Target: density of ScS (rock salt) equal to 3.912 g/cm³ ± 0.200 g/cm³, varying the share of Sc replaced by Pb. Method: LDA, run in Quantum ESPRESSO 7.5. Only the settings 0, 25, 50, 75 and 100 % can be computed.

The search begins at 50 %, where the value obtained is 6.268 g/cm³. Result above target, direction unknown. Second run at 100 %: 7.976 g/cm³.

The previous step went the wrong way. Reversing direction, a run at 25 % gives 5.205 g/cm³. The previous step did not go far enough, so the setting is moved on in the same direction, to 0 %. This gives 3.863 g/cm³. The tolerance is met, and no further runs are needed. The search took four runs.